CaYMg4 (P-6m2): finding the biaxial strain in the (0001) plane that gives a wanted strain normal to the plane

We looked for the biaxial strain in the (0001) plane at which the strain normal to the plane of CaYMg4 (P-6m2) comes to −1.141 %, allowing a tolerance of 0.100 %. Each run used PET-OMat-S in UPET. Bear in mind that we can only look at -1.6, -0.8, +0.8 and +1.6 %, since those are the settings for which runs can be done here.

The search begins at −1.6 %, which gives 1.083 %. The value so far is too high. Since a crystal that is stretched in a plane usually gets thinner across it, the next setting to try is +0.8 %, which gives −0.564 %. A straight line through the last two runs reaches the target at about +1.64 %. The nearest available setting is +1.6 %, which gives −1.140 %. This is within the tolerance of the target, so the search stops here after three runs.